# Dependence of the density of ZrTaCN (P4/mmm) on strain along [001] under uniaxial stress

This section locates, by PBEsol calculations in CP2K 2026.2, the strain along [001] under uniaxial stress for which the density of ZrTaCN (P4/mmm) equals 10.72 g/cm³ within 0.01 g/cm³. Calculations are available only at -0.8, 0, +0.8 and +1.6 %.

The first run, at −0.8 %, gives 10.88 g/cm³.

It is known that stretching a crystal usually lowers its density. As the result was too high, the search moved to +0.8 % and obtained 10.76 g/cm³.

A straight line through the two most recent points meets the target near +1.33 %. The run at +1.6 %, the nearest possible setting, yields 10.70 g/cm³.

The search ends unsuccessfully: +0.8 % and +1.6 % are neighbours whose results enclose 10.72 g/cm³, yet both miss the tolerance. Interpolating linearly gives about +1.33 %. Of the two, +1.6 % is closer, at 10.70 g/cm³.

For reference, the table gives all runs in the sequence in which they were performed.

```
strain (%),density (g/cm³)
-0.8,10.88
0.8,10.76
1.6,10.70
```